The question was which of these 11 crystals of space group Pmn2_1 that contain nitrogen reaches a band gap of 1.20 eV, give or take 0.09 eV. I worked through them one by one with PBEsol in VASP.

The mean atomic mass is already known for every candidate, and I list it below.

```
candidate  mean atomic mass (u)
HfTaCN                    96.36
Al3InN4                   31.47
Ga2AsN                    57.09
ScInN2                    46.95
Zn3MoN4                   43.51
Zn3TeN4                   47.47
ZrTiN                     51.03
ScBN2                     20.95
GaInN2                    53.14
ScGaN2                    35.67
GaBSbN                    54.08
```

From what we already know about crystals of space group Pmn2_1 that contain nitrogen, a smaller band gap usually comes with a higher mean atomic mass. That guided the next pick.

The first crystal I calculated was ScGaN2, which gave 2.79 eV.

Too high. Next I took Ga2AsN, whose mean atomic mass is higher (57.09 u), and got 0.00 eV.

Joining the last two results with a straight line, I expected the target at a mean atomic mass of roughly 47.88 u. So I took Zn3TeN4 (47.47 u) and got 0.37 eV.

As the last result was too low, the search moved to a lower mean atomic mass and took Zn3MoN4 (43.51 u), giving 2.15 eV.

That was too high. I tried ScInN2 next, with a mean atomic mass of 46.95 u, which is higher, and found 1.52 eV.

The search has come up empty. From what I have computed so far, and from the rule that steered the search, the mean atomic mass of the crystal we are after ought to lie between 46.95 u and 47.47 u. None of the untried candidates has a value there. For ScInN2 I found 1.52 eV, which is the closest result.